The task is to find, among 13 crystals that contain scandium, one with an effective hole mass of 0.336 mₑ, within 0.030 mₑ. Candidates are calculated one by one with PBEsol in VASP. The minimum direct gap of every candidate has been calculated before. These values appear in the table.

```
candidate                  minimum direct gap (eV)
ScBN2 (Pmn2_1)                                 0.7
ScAlO3 (cubic perovskite)                      2.3
LaSc2S4I (P4/mmm)                              0.7
Sc3In4BN8 (P3m1)                               0.5
Sc5AlN6 (R32)                                  1.6
KScTi2O6 (Amm2)                                3.0
ScGaAs2 (P3m1)                                 0.9
YScAl2N4 (P2/m)                                0.6
La4LuSc3O12 (P-1)                              3.8
YScAl2N4 (Pmmm)                                0.6
Sc4AlGaIn4N10 (Pm)                             1.7
K2ScCuI6 (Fm-3m)                               1.7
ScB4N5 (R3m)                                   2.0
```

We rely on a trend seen in crystals that contain scandium. There, the effective hole mass is mostly larger when the minimum direct gap is larger. The trend applies only to crystals that contain scandium.

First comes K2ScCuI6. The calculated effective hole mass is 0.552 mₑ. The result is above the target, so we pick a crystal with a smaller minimum direct gap. This is ScGaAs2, with 0.9 eV. It yields 0.192 mₑ. Too low. Next comes Sc5AlN6, whose minimum direct gap is larger at 1.6 eV. Its result is 0.377 mₑ. The range from 0.9 eV to 1.6 eV is where the wanted minimum direct gap should lie. That range follows from the results so far and the rule that guided the search. It contains no untried candidate. The closest result was 0.377 mₑ, for Sc5AlN6. The search ends here without a match.